Tuning the volume per atom of BaAsF (Cmcm) by biaxial strain in the (001) plane

The question is at which biaxial strain in the (001) plane the volume per atom of BaAsF (Cmcm) reaches 23.96 Å³, within 0.07 Å³. We answer it with PBEsol calculations in the unnamed plane-wave code. For this question, the choice is limited to -2, -1, 0, +1 and +2 %, since those are the only settings at which runs are possible.

Starting at -1 %, we obtain 22.78 Å³. The current value is too low, and stretching a crystal usually gives it more volume. This points to 0 % as the next setting. The run gives 23.15 Å³. A straight line through the last two runs reaches the target at about +2.2 %. The nearest available setting is +2 %, which gives 23.91 Å³. This is acceptably close to the target of 23.96 Å³, so the search is complete.